The task is to find, among 13 crystals that contain nitrogen, a crystal with a band gap of 1.23 eV within 0.10 eV. We use PBE in GPAW and treat the candidates one by one. The geometries rest on rev-vdW-DF2, with which we relax each crystal before the calculations reported here.

The following table lists the mean atomic mass of each candidate, which is known beforehand.

| candidate | structure | mean atomic mass (u) |
|---|---|---|
| GaN | Fmm2 | 41.87 |
| GaInBiN | P3m1 | 101.88 |
| AlBN2 | P-6m2 | 16.45 |
| InB7N8 | Amm2 | 18.91 |
| B2SbN | P3m1 | 39.35 |
| GaB5Sb3N3 | P-6m2 | 44.26 |
| BSbN2 | P-6m2 | 40.15 |
| AuBiNCl | R3m | 113.85 |
| B2PN | P3m1 | 16.65 |
| Ga2B2AsN3 | Pmm2 | 34.75 |
| Ga8As3N5 | P3m1 | 53.29 |
| MoSiH4N2 | Amm2 | 19.51 |
| AlBN2 | Pmma | 16.45 |

The choice of the next candidate follows a trend seen in earlier results for crystals that contain nitrogen: a higher mean atomic mass mostly comes with a smaller band gap.

We begin with GaB5Sb3N3, which gives 0.00 eV. We are below the target and move to AlBN2 (P-6m2), whose mean atomic mass of 16.45 u is lower. This gives 2.87 eV. A straight line through the last two results puts the target at a mean atomic mass of about 32.34 u. Among the remaining candidates, Ga2B2AsN3 comes nearest (34.75 u), and it gives 1.17 eV. The search ends with Ga2B2AsN3, whose value of 1.17 eV matches the target.